The goal is a band gap of 2.266 eV for AlCuO2 (P6_3/mmc), give or take 0.010 eV. The question is what pressure gets there. We use LDA calculations in SIESTA 5.4.2 to find out. Runs were possible at a fixed set of settings only. These were 0, 4, 8 and 12 GPa.

The first run is at 0 GPa. It gives 2.195 eV. The search began at an extreme setting. The result came out too low. Only settings on one side can raise it, so 8 GPa is next. The new value is 2.334 eV.

A linear estimate from the last two results points to about 4.1 GPa. We run the closest setting, 4 GPa, and get 2.266 eV. This is close enough to the target of 2.266 eV. The search stops after three runs.